### Matching a target ionisation energy within films with (010) faces

We search 10 films with (010) faces for an ionisation energy of 5.22 eV, within 0.06 eV, with one HSE06 calculation in VASP 6.6.1 per candidate. All crystal structures were relaxed beforehand with PBEsol. The table lists the band gap of each candidate from previous calculations.

| candidate | crystal structure | film | band gap (eV) |
|---|---|---|---|
| InTe(010) | C2/m | 8.9 Å | 1.05 |
| ZrTiO4(010) | P2/c | 11.0 Å | 4.38 |
| Mg5ZnO6(010) | Cmmm | 19.0 Å | 3.95 |
| LaYSc2O6(010) | Cm | 6.9 Å | 3.86 |
| Mg2SeS(010) | Pmmn | 10.6 Å | 2.97 |
| PdPtSe4(010) | P2_1/c | 11.8 Å | 0.74 |
| SiGe(010) | Imm2 | 6.5 Å, H-capped | 1.46 |
| Mg3ZnO4(010) | C2/m | 7.5 Å | 2.81 |
| CdBiBrO2(010) | P2_1/m | 6.3 Å | 4.06 |
| ZrTiS4(010) | P2_1/m | 7.3 Å | 1.81 |

Previous results for films with (010) faces link a larger band gap mostly to a higher ionisation energy, and the choice is based on this.

We start with CdBiBrO2(010), whose ionisation energy comes out as 6.67 eV. Being too high, the result calls for a smaller band gap. InTe(010), with 1.05 eV, gives 5.29 eV. Linearly, the last two results point to a band gap of about 0.90 eV. Among the remaining candidates, PdPtSe4(010) (0.74 eV) is closest. It gives 5.08 eV. The search stopped without a match. A band gap between 0.74 eV and 1.05 eV would be expected from the results and the guiding rule, but no candidate left to try falls in that range. The value closest to it was 5.29 eV, obtained for InTe(010).